**Screening crystals of two elements for a given effective hole mass**

The question here is which of 13 crystals of two elements has an effective hole mass of 0.95 mₑ, within 0.07 mₑ. The effective hole mass was calculated with PBEsol in Quantum ESPRESSO, for one candidate at a time. Below, the candidates are listed together with their minimum direct gap from earlier calculations.

```
candidate           minimum direct gap (eV)
RbO (Immm)                            1.943
CdSb2 (Pna2_1)                        0.619
Ga2O3 (R-3c)                          2.954
CO2 (P4_12_12)                        6.714
CaSe (CsCl type)                      0.615
AlP (zinc blende)                     3.133
NaBr (rock salt)                      4.059
SiSe2 (P4_12_12)                      2.018
CsO (Immm)                            1.828
MgO (P4_2/mnm)                        3.391
ZnTe (zinc blende)                    1.267
SiC5 (P3m1)                           3.063
In2Te5 (I4/m)                         0.808
```

For crystals of two elements, earlier results indicate that the effective hole mass is mostly larger where the minimum direct gap is larger. The choice of candidates follows this trend.

1. We started with SiC5, which gives 0.53 mₑ.
2. Since the result is too low, we moved to a larger minimum direct gap and calculated NaBr (4.059 eV), obtaining 0.96 mₑ.

The search is complete: this is the crystal being looked for.